## The search for a given electron affinity among sheets that contain oxygen

The question considered here is which of 10 sheets that contain oxygen reaches an electron affinity of 3.869 eV to within 0.090 eV. Calculations in VASP 6.6.1 with r2SCAN+rVV10 address it, candidate by candidate. Structural relaxation had been carried out beforehand with r2SCAN+D3(BJ), and the resulting structures were used without further change.

Values of the band gap, obtained in earlier calculations, are available for all candidates and are given below.

| candidate | form | band gap (eV) |
|---|---|---|
| AgBiCl2O | single layer | 1.35 |
| SnO | 3 layers | 0.59 |
| As2O3 | 3 layers | 4.01 |
| Bi2S2O | 2 layers | 0.89 |
| ZrMo2O8 | 2 layers | 3.64 |
| Tl2O | 3 layers | 1.01 |
| SbAsO4 | 2 layers | 3.92 |
| ZnCdH4O4 | 2 layers | 2.68 |
| SbPO4 | 2 layers | 4.60 |
| LaIO | single layer | 3.94 |

The choice of candidates draws on earlier results for sheets that contain oxygen, which indicate that a larger band gap mostly goes together with a smaller electron affinity.

Starting with AgBiCl2O, the calculated electron affinity is 3.633 eV. This value is too low, so a crystal with a smaller band gap is considered next: Tl2O, whose band gap is 1.01 eV. It gives 3.948 eV. This crystal is therefore the one that was sought, and the search ends after two runs.